Searching crystals of space group Pmm2 that contain tungsten for a target longitudinal speed of sound

This search covered 12 crystals of space group Pmm2 that contain tungsten and sought a longitudinal speed of sound of 5.10 km/s, within 0.09 km/s. Each candidate was calculated individually with PBEsol using the unnamed plane-wave code.

Prior calculations supplied the mean nearest-neighbour distance for the candidates, which is tabulated as follows.

```
candidate  mean nearest-neighbour distance (Å)
VW2MoC4                                   2.16
WMoSiGe                                   2.52
HfTi2WSi4                                 2.62
TaWMo2As4                                 2.54
Ti2WMoSi4                                 2.60
TaWSiC                                    2.30
NbWSiC                                    2.30
TaWMo2P4                                  2.45
AgIrW2                                    2.75
TaWMo2N4                                  2.16
RuW2MoC4                                  2.16
AgIrWMo                                   2.75
```

For crystals of space group Pmm2 that contain tungsten, earlier results indicated that the longitudinal speed of sound was mostly lower when the mean nearest-neighbour distance was larger. The choice of candidates followed this trend. We began with HfTi2WSi4, which gave 5.74 km/s. This result was too high, so a crystal with a larger mean nearest-neighbour distance was taken next: AgIrW2, with 2.75 Å, gave 5.07 km/s. This value fell within the tolerance, so the crystal was accepted and the search was concluded.